Searching among crystals that contain copper for a target volume per atom

Calculations with PBEsol in VASP are used to identify which of 8 crystals that contain copper has a volume per atom of 14.91 Å³, to within 0.30 Å³. They are done one candidate at a time.

The following table gives the known mean atomic mass of every candidate.

| candidate | mean atomic mass (u) |
|---|---|
| CuSn2 (I4/mcm) | 100 |
| NiCu2Ag (P4mm) | 73 |
| CuAuSn (I4/mmm) | 126 |
| KCu4S3 (P4/mmm) | 49 |
| NiCu5Sn2 (Pm) | 77 |
| InCu2 (C2/m) | 81 |
| Al2CuAgTe4 (Aem2) | 92 |
| BaYCoCuO5 (P4mm) | 48 |

The choice is guided by earlier results for crystals that contain copper, which show that those with a higher mean atomic mass mostly have a larger volume per atom. The search opens with BaYCoCuO5. Its volume per atom is 11.97 Å³. Since the value lies below the target, NiCu2Ag follows, with its higher mean atomic mass of 73 u. It yields 12.42 Å³. The value is below the target, which points to a higher mean atomic mass. Accordingly, InCu2 (mean atomic mass 81 u) is calculated and gives 14.76 Å³. Since this is within the tolerance, this crystal is the one that was looked for.